Which strain along [001] under uniaxial stress gives ZrTi3O8 (P2) a transverse strain of -0.47 %, within 0.05 %? To find out, we calculate the transverse strain with MACE-MPA-0 in MACE 0.3.16 at several settings. The choice is restricted to -1.6, -0.8, +0.8 and +1.6 %, since these are the only settings at which a run can be made.

Our first calculation is made at +0.8 %. It gives -0.25 %. So far the value is too high. Physics gives a clear hint here: a crystal that is stretched in one direction usually shrinks across it. Following that hint, we move to +1.6 % and obtain -0.50 %.

This result lies within the tolerance, which completes the search. For exactly -0.47 %, interpolation between the runs suggests a setting of about +1.504 %.